The mean nearest-neighbour distance of Si (diamond) is to be brought to 2.3264 Å, within 0.0010 Å, by a suitable choice of biaxial strain in the (001) plane. The calculations use MS2 in GPAW 26.7.0. Calculations can be run only at the settings -3, -2, -1 and 0 %, so the answer has to be taken from among these values.

The search starts at 0 %, with a result of 2.3544 Å. It is known that stretching a crystal usually moves its atoms apart. As the value obtained so far is too high, the search moves to -1 %, and the result there is 2.3447 Å. The last two results, joined by a straight line, reach the target at about -2.9 %. A run at -3 %, the nearest setting, gives 2.3257 Å. This is close enough to the target to fall within the tolerance, and the search finishes with three runs.